Calculations with SCAN in VASP are used to determine the biaxial strain in the (100) plane at which the volume per atom of MgSiAs2 (I-42d) equals 22.67 Å³, within 0.08 Å³. The settings at which a calculation may be performed are restricted to -4.5, -3, -1.5 and 0 %.

The first run, at 0 %, gives 23.27 Å³. It is known that stretching a crystal usually gives it more volume. With the current value too high, the setting is therefore moved to −3 %, and 22.50 Å³ is obtained. Since the target falls between the values obtained at −3 % and 0 %, an intermediate setting, −1.5 %, is chosen. The result is 22.89 Å³. The target 22.67 Å³ lies between the results for the neighbouring settings −3 % and −1.5 %, but neither result falls within the tolerance. The closest is obtained with −3 %, namely 22.50 Å³. A straight line between the two results reaches the target at about −2.3 %.

In the table that follows, the runs are reproduced in the sequence in which they were carried out.

```
strain (%)  volume per atom (Å³)
0                          23.27
−3                         22.50
−1.5                       22.89
```